The question for this entry: which of 10 crystals that contain cadmium has an elastic constant C13 of 55.0 GPa, within 1.0 GPa? We calculate the elastic constant C13 with MACE-MPA-0 in MACE, one candidate at a time.

The table below lists the mean nearest-neighbour distance of each candidate, taken from earlier calculations.

```
candidate,structure,mean nearest-neighbour distance (Å)
CdGeP2,I-42d,2.4196
CaZn5CdFe5,P3m1,2.5695
HfIn2CdO6,P-6m2,2.0892
CdGeN2,I-42d,1.9871
Ga2CdO4,R3m,1.9706
Zn4CdHg3Se8,R3m,2.5445
Zn4CdAu2Pt,R-3m,2.6678
MgCdHg8Se10,P3m1,2.6992
Cd2SeS,R-3m,2.7955
ScInCdC2,P-4m2,2.4199
```

For crystals that contain cadmium, earlier results show an elastic constant C13 that is mostly lower where the mean nearest-neighbour distance is larger. We let this guide which candidate to try. For Zn4CdHg3Se8, the first candidate, the elastic constant C13 is 30.2 GPa. To bring the value up we choose a smaller mean nearest-neighbour distance: CdGeP2 has 2.4196 Å and gives 55.1 GPa. That meets the target of 55.0 GPa within the tolerance, and the search stops here.